Calculations (PET-OMAD-S, UPET) are used to find at which pressure the mean nearest-neighbour distance of CuI (zinc blende) equals 2.547 Å, to within 0.002 Å. Calculations can be carried out at 0, 0.5, 1 and 2 GPa and at no other settings.

Run 1, at 0 GPa: 2.579 Å. The value so far is too high. Since pressure usually brings the atoms closer together, the next setting was taken on the side this indicates: 1 GPa, which gave 2.563 Å. The last two runs, joined by a straight line, put the target near 2.00 GPa. At 2 GPa, the nearest available setting, 2.547 Å is obtained. This meets the target: 2 GPa, with 2.547 Å, after three runs.